Matching a required density of states near the Fermi level within a set of crystals of space group P3m1

The task is to find which of 11 crystals of space group P3m1 has a density of states near the Fermi level of 0.397 states/eV per atom, within 0.020 states/eV per atom. The density of states near the Fermi level is calculated with r2SCAN+D3(BJ) in the unnamed code, one candidate at a time.

Previous calculations provide the mean nearest-neighbour distance for all candidates. They are shown in the table that follows.

| candidate | mean nearest-neighbour distance (Å) |
|---|---|
| Al2InAsN2 | 2.0580 |
| TiSeS | 2.4555 |
| ReWTe2Se2 | 2.5847 |
| TiTaNb2N4 | 2.1699 |
| Nb2Te3Se | 2.7311 |
| PtWTe2Se2 | 2.6030 |
| NbSn2SeS5 | 2.5530 |
| TaWMoS6 | 2.4230 |
| PtSnTe4 | 2.8232 |
| PtMoTe2Se2 | 2.6036 |
| NbMo3C2N2 | 2.1625 |

In earlier results for crystals of space group P3m1, the crystals whose mean nearest-neighbour distance is larger mostly have a density of states near the Fermi level that is higher. This trend guides the choice.

Starting with TiSeS, we find a density of states near the Fermi level of 0.133 states/eV per atom. This is too low, so the next candidate should have a larger mean nearest-neighbour distance: Nb2Te3Se, with a mean nearest-neighbour distance of 2.7311 Å. It gives 0.976 states/eV per atom. By a linear estimate the target should lie at a mean nearest-neighbour distance of about 2.5418 Å. No remaining candidate is closer than NbSn2SeS5, at 2.5530 Å, and its result is 0.277 states/eV per atom. Joining the last two results by a straight line, we expect the target at a mean nearest-neighbour distance of about 2.5836 Å. Among those left, ReWTe2Se2 (2.5847 Å) is nearest and gives 0.614 states/eV per atom. The search therefore finishes without finding the crystal it was meant to find. From the values obtained and the rule behind the choice of candidates, one expects that crystal to have a mean nearest-neighbour distance in the range from 2.5530 Å to 2.5847 Å. The candidates still untried all lie outside this range. The closest value seen so far is 0.277 states/eV per atom, obtained for NbSn2SeS5.